# Matching a target effective hole mass within crystals of space group Fm-3m that contain oxygen

This report follows a search among 8 crystals of space group Fm-3m that contain oxygen. The target is an effective hole mass of 1.178 mₑ within 0.005 mₑ, and we calculate each candidate with WC in SIESTA 5.4.2.

The candidates and their minimum direct gaps, known from earlier calculations, appear in the table.

| candidate | minimum direct gap (eV) |
|---|---|
| Sr2ZrHfO6 | 3.4 |
| Ba2TiPbO6 | 1.3 |
| Ba2ZrSnO6 | 3.8 |
| Sr2ZrPbO6 | 2.3 |
| Sr2ZrSnO6 | 3.9 |
| Sr2TiPbO6 | 1.7 |
| Ba2LaPO6 | 4.3 |
| Ca2TiPbO6 | 1.9 |

The choice follows a trend from earlier results for crystals of space group Fm-3m that contain oxygen: where the minimum direct gap is larger, the effective hole mass is mostly larger. Our first calculation, for Sr2TiPbO6, yields an effective hole mass of 1.189 mₑ. The result is too high, so we move to a crystal with a smaller minimum direct gap: Ba2TiPbO6, with 1.3 eV. It gives 1.179 mₑ. With this result the crystal matches 1.178 mₑ, and the search stops after two runs.